For NiSi2 (I4/mcm), I need the biaxial strain in the (001) plane that brings the mean nearest-neighbour distance to 2.3938 Å, within 0.0009 Å. The runs use LDA in CP2K. I can only run the calculation at 0, +0.8, +1.6 and +2.4 %.

Starting point 0 %. Result: 2.3849 Å. The value so far is too low. Since stretching a crystal usually moves its atoms apart, I moved to +0.8 %, which gave 2.3920 Å.

The last step went the right way, only not far enough. At +1.6 % the result is 2.3967 Å. I found no setting within the tolerance. Between the neighbours +0.8 % and +1.6 % the result passes 2.3938 Å, at about +1.11 % if I draw a straight line. The nearer of the two is +0.8 %, with 2.3920 Å.